The question is what biaxial strain in its plane brings the maximum zone-centre phonon frequency without LO shift of YZrCl2 (single layer) to 276.3 cm⁻¹, give or take 0.7 cm⁻¹. It is settled by PBE calculations in the unnamed plane-wave code. No setting other than 0, +1.2, +2.4 and +3.6 % can be run.

The search begins at 0 %, which gives 290.4 cm⁻¹. The first run used the setting at one end of the range, and its value was too high. Only settings on one side remain, so +1.2 % is next. It gives 285.9 cm⁻¹. On a linear estimate the target lies at about +3.8 %. The nearest setting that can be used is +3.6 %. It gives 276.5 cm⁻¹. This is close enough, and the search ends.